Screening crystals of space group P-4m2 that contain sulfur by formation energy

We want to find, among 10 crystals of space group P-4m2 that contain sulfur, a crystal whose formation energy is -1.32 eV/atom, allowing 0.04 eV/atom. The formation energy is calculated for one candidate after another with r2SCAN in the unnamed code. We already know the mean atomic mass of all candidates, as follows.

| candidate | mean atomic mass (u) |
|---|---|
| ZnHgTeS | 106.4 |
| Hf2SiGeS2 | 87.0 |
| HgPbS2 | 118.0 |
| CuInS2 | 60.6 |
| ZnPbS2 | 84.2 |
| HfTiS4 | 59.1 |
| Zr2HfTiS8 | 55.4 |
| CdHgS2 | 94.3 |
| Zn2SeS | 60.4 |
| ZnCuS2 | 48.3 |

Earlier results for crystals of space group P-4m2 that contain sulfur show that those with a higher mean atomic mass mostly have a higher formation energy, and this guides the choice.

We start with Zn2SeS, which gives -0.91 eV/atom. Too high. The next candidate, Zr2HfTiS8, has a lower mean atomic mass of 55.4 u and gives -1.46 eV/atom. Treating the last two results as lying on a straight line, we expect the target near a mean atomic mass of 56.7 u. We take HfTiS4, whose mean atomic mass of 59.1 u is closest, and get -1.33 eV/atom. The calculation for HfTiS4 gives -1.33 eV/atom, close enough to -1.32 eV/atom, and we stop after three runs.